We look for a crystal among 13 crystals that contain scandium with a transverse speed of sound of 4.45 km/s, to within 0.10 km/s. Each candidate is calculated separately, using SevenNet-l3i5+D3(BJ) in SevenNet 0.13.0. The following table gives the volume per atom for each candidate, as obtained in earlier calculations.

```
candidate,structure,volume per atom (Å³)
ScIn3O6,R-3,12.71
Sc4AlN5,I4/mmm,10.72
ScGaCu2O4,P-3m1,11.89
ScVPb2O6,Amm2,13.60
GdScO3,Pnma,12.51
YScO3,Pnma,12.32
La5ScO9,R3,15.74
ScAl2InO6,P-3m1,10.72
ScInN2,Imma,12.02
ScGaIn4N6,P3,14.72
Sc2TaNbGe4O16,C2,10.18
ScAlCu2O4,C2/m,11.35
ScAlO3,R3c,9.83
```

To choose the next candidate, the workflow relies on earlier results for crystals that contain scandium: in these, a larger volume per atom mostly comes with a lower transverse speed of sound.

The first candidate is GdScO3, and its transverse speed of sound comes out as 3.37 km/s. Since the value is too low, we pick ScAl2InO6, whose volume per atom is smaller at 10.72 Å³. The calculation gives 4.39 km/s. With 4.39 km/s, ScAl2InO6 meets the target. In total we needed two runs.